# Pressure and the shear modulus of ZrB2 (P6/mmm)

Calculations with PET-OMAD-S in UPET 0.3.1 are used to find the pressure at which ZrB2 (P6/mmm) attains a shear modulus of 224 GPa, to within 1 GPa. Calculations are available only at the settings 0, 2.5, 5, 7.5 and 10 GPa.

The first run, at 0 GPa, gives 201 GPa. The value from the first run, made at the end of the available range, is too low. The search accordingly moves to the settings that remain on one side, beginning with 5 GPa, which gives 212 GPa. A linear estimate from the last two results places the target near 10.5 GPa. The closest setting available, 10 GPa, yields 224 GPa. This is within the tolerance, and the search ends after three runs.